## Finding the strain along [010] under uniaxial stress at which NiPtSi2 (Pmc2_1) has the wanted mean nearest-neighbour distance

Using PBE in SIESTA, we search for the strain along [010] under uniaxial stress that brings the mean nearest-neighbour distance of NiPtSi2 (Pmc2_1) to 2.3492 Å, accepting any result within 0.0008 Å. Only the settings -2, -1, 0, +1 and +2 % are available for runs.

At 0 %, the starting point, the result is 2.3458 Å.

Our current value was too low. Physics helps here: stretching a crystal usually moves its atoms apart. That fixes the side of the next setting, +1 %, and the run there gave 2.3492 Å. The value is within the tolerance, and we stopped the search at this point, after two runs in total.